## Finding the share of Sn replaced by Si that gives ZnSnP2 (I-42d) a chosen lattice parameter a

Using HSE06 in VASP, we look for the share of Sn replaced by Si that brings the lattice parameter a of ZnSnP2 (I-42d) to 8.00 Å, with a tolerance of 0.02 Å. The available settings are limited to 0, 25, 50, 75 and 100 %.

Our first try is at 75 %, which gives 7.72 Å. Too low so far. To see which way the value moves, we make a second run at 50 %, which gives 7.82 Å. From a straight line through the previous two runs, the estimate is about 5 %. The next run is at 0 %, as near to it as we can get, giving 8.01 Å. The result is close enough to the target, so we are done after three runs.

To close this part, the table below shows each of the runs in turn, in the order they were made.

```
share replaced (%)  a (Å)
75                   7.72
50                   7.82
0                    8.01
```